Finding the pressure that sets the density of Al3GaIn2N6 (P3m1)

We look for the pressure at which Al3GaIn2N6 (P3m1) has a density of 5.27 g/cm³, within 0.01 g/cm³. The runs use PBE in VASP. We can only run the calculations at 0, 2.5, 5 and 10 GPa.

At 0 GPa, the first run gives 5.12 g/cm³.
So far the result is too low. We know that pressure raises the density. This points to 5 GPa, which gives 5.27 g/cm³.
This lies within the tolerance of the target. The search took two runs.